**Finding the share of Nb replaced by Ta that gives Nb (bcc) a target Young's modulus**

This search asks which share of Nb replaced by Ta gives Nb (bcc) a Young's modulus of 35.1 GPa, within 5.0 GPa. The calculations are done with PET-MAD-S 1.6 in UPET. Runs can be done at 0, 25, 50, 75 and 100 %, but not at any setting in between or beyond.

The first run, at 50 %, gives 73.0 GPa. That is too high, and one run does not show which way to go, so a second run is made at 75 %. It gives 76.8 GPa. The step made things worse, so the next run is at 25 %, in the opposite direction, and gives 48.5 GPa. From a straight line through the two latest results, the target should be reached at about 1 %. Running at 0 %, the nearest option, gives 23.0 GPa. The target of 35.1 GPa sits between the results of two neighbouring settings, 0 % and 25 %, but neither result is close enough. 0 % is the nearer of the two, with 23.0 GPa. Joining the two results with a straight line gives an estimate of about 12 %.